The density of 11 crystals that contain phosphorus is calculated one by one with PBEsol in the unnamed plane-wave code until one comes within 0.10 g/cm³ of 5.06 g/cm³. For every candidate, the mean atomic mass is known in advance. The values are as follows.

| candidate | structure | mean atomic mass (u) |
|---|---|---|
| AlGaIn2P4 | Pm | 56.3 |
| TaSiP | P4/nmm | 80.0 |
| SrMg2AsP | P4mm | 48.4 |
| Ga6As5P | P3m1 | 68.7 |
| Al2InAs2P | I-4m2 | 58.3 |
| Al2GaSb2P | Cm | 66.4 |
| Ga6In6Sb9As2P | P1 | 99.3 |
| AlGa3As2P2 | Cm | 56.0 |
| AlInP2 | P3m1 | 50.9 |
| B3SbAsP | P3m1 | 43.3 |
| Al3AsP2 | Cm | 36.3 |

Since earlier results for crystals that contain phosphorus show a higher mean atomic mass mostly going with a higher density, the mean atomic mass is used to guide the choice.

Starting with Al3AsP2, the calculation gives 2.84 g/cm³. This is too low, so a crystal with a higher mean atomic mass is next: Al2InAs2P, whose mean atomic mass is 58.3 u. It gives 4.10 g/cm³. The last two results, joined by a straight line, point to a mean atomic mass of about 75.1 u. Running TaSiP (80.0 u), the nearest remaining, gives 8.97 g/cm³. A straight line through the last two results puts the target at a mean atomic mass of about 62.6 u. Of the candidates left, Al2GaSb2P comes nearest (66.4 u), and it gives 4.28 g/cm³. According to a straight line through the last two results, a mean atomic mass of about 68.7 u should meet the target. The closest of the remaining crystals is Ga6As5P, with 68.7 u, which gives 5.14 g/cm³. This is the crystal sought, since its result meets the target of 5.06 g/cm³.